# Strain along [110] under uniaxial stress and the volume per atom of CrFeB2 (I4_1md)

Target: a volume per atom of 8.359 Å³ ± 0.006 Å³ for CrFeB2 (I4_1md). Setting varied: strain along [110] under uniaxial stress. Method: SevenNet-l3i5 in SevenNet 0.13.0. Runs are available only at -1, 0, +1 and +2 %.

A first calculation at 0 % yields 8.283 Å³.

The result so far is too low. Since stretching a crystal usually gives it more volume, the next run uses +2 %, which gives 8.357 Å³. The value falls inside the tolerance, and the search ends here.